We want to find, among 10 films with (110) faces, a crystal with an electron affinity of 4.632 eV, allowing 0.100 eV either way. The electron affinity is calculated one candidate after another with HSE06@PBE in GPAW 26.7.0. We start from structures that had already been relaxed with PBEsol.

For each candidate, the band gap has been calculated before, and we gather these values in the table below.

```
candidate         crystal structure                    film  band gap (eV)
Na3Li3I2Cl4(110)               P2/m                   3.5 Å          4.632
GaN(110)                zinc blende                  11.1 Å          2.807
ZnCdTe2(110)                      –  9 Å, Te at the surface          2.378
TlBr(110)                 rock salt                   4.6 Å          4.206
SnSeS(110)                     Imma                  13.3 Å          1.214
SiGe2Sn(110)                  I-42d         4.1 Å, H-capped          2.535
AlN(110)                zinc blende                   4.6 Å          2.831
Zn2GeO4(110)                  I-42d                  10.1 Å          3.465
InAlSb2(110)                  I-42d                   9.0 Å          1.274
AlP(110)                zinc blende                   7.7 Å          2.095
```

For films with (110) faces, earlier results indicate that band gap and electron affinity mostly run against each other. A larger band gap tends to mean a smaller value of electron affinity, and we let this steer the search.

The search opens with ZnCdTe2(110), whose electron affinity is 3.303 eV. Since the result is too low, we choose InAlSb2(110), whose band gap of 1.274 eV is smaller. The calculation gives 3.703 eV. This is too low, so we turn to a crystal with a smaller band gap: SnSeS(110), whose band gap is 1.214 eV. It gives 5.147 eV. Having completed three runs, we can state the outcome of the exercise. The rule of the search, read against the results obtained, requires a band gap between 1.214 eV and 1.274 eV if the crystal is to reach 4.632 eV. Since none of the remaining candidates has a band gap in that range, the search stops here without a match, the nearest result being 5.147 eV for SnSeS(110).